## Tuning of Li2Ga (Cmcm) toward a target mean nearest-neighbour distance by means of the biaxial strain in the (010) plane

The aim is to identify the biaxial strain in the (010) plane for which the mean nearest-neighbour distance of Li2Ga (Cmcm) equals 2.6790 Å to within 0.0008 Å. This is addressed by calculations with UPET 0.3.1 at the PET-OMat-S level. The set of settings for which runs are possible is limited to 0, +0.5, +1 and +1.5 %.

The first calculation, at 0 %, gives 2.6636 Å. Because stretching a crystal usually moves its atoms apart, and the current value is too low, the search was moved to +0.5 %. There, 2.6679 Å was obtained. A straight line through the last two results reaches the target at about +1.79 %. The nearest available setting, +1.5 %, gives 2.6789 Å. The result therefore agrees with the target of 2.6790 Å within the tolerance, so no further runs were made. In total, three runs were required.

The runs are summarized below in chronological order.

```
strain (%)  mean nearest-neighbour distance (Å)
0                                        2.6636
0.5                                      2.6679
1.5                                      2.6789
```